Among 12 films that contain oxygen, one with an ionisation energy of 6.37 eV, within 0.10 eV, is wanted. Calculations with PBEsol in Quantum ESPRESSO treat one candidate at a time.

The table below lists the band gap of each candidate, as known from earlier calculations.

```
candidate        crystal structure    film  band gap (eV)
Bi2O3(010)                  P2_1/c   4.0 Å            3.1
CsSO2F(010)                   Pnma  12.6 Å            4.2
MgScGaO4(11-20)                R3m   6.6 Å            3.3
YOF(100)                    P4/nmm   5.7 Å            3.4
BaSrTiO4(100)                 I4mm   7.9 Å            2.4
AlHO2(010)                    Pnma   7.1 Å            3.9
Al2O3(11-20)                   R3m   6.0 Å            4.0
ZnO(001)                 rock salt  17.1 Å            0.8
CsReO4(001)               I4_1/amd  14.7 Å            4.2
AlGaO3(100)                   C2/m  17.7 Å            3.3
Ba2SO(11-20)                  R-3m   4.1 Å            2.3
BaSrTiSnO6(100)                I-4   5.7 Å            3.0
```

Earlier work on films that contain oxygen shows a common tendency. Those with the larger band gap mostly also have the higher ionisation energy. The next candidate is chosen with this in mind.

A first calculation for MgScGaO4(11-20) gives an ionisation energy of 5.94 eV. The next candidate, YOF(100), has a larger band gap of 3.4 eV, since the last result was too low. It gives 4.69 eV. Contrary to the rule of thumb, YOF(100) takes the result further from the target. Other factors besides the band gap must play a part. We go on. The next candidate, CsSO2F(010), has a larger band gap of 4.2 eV, since the last result was too low. It gives 6.39 eV. The result falls within the tolerance around the target. This crystal is therefore the one looked for, found after three runs.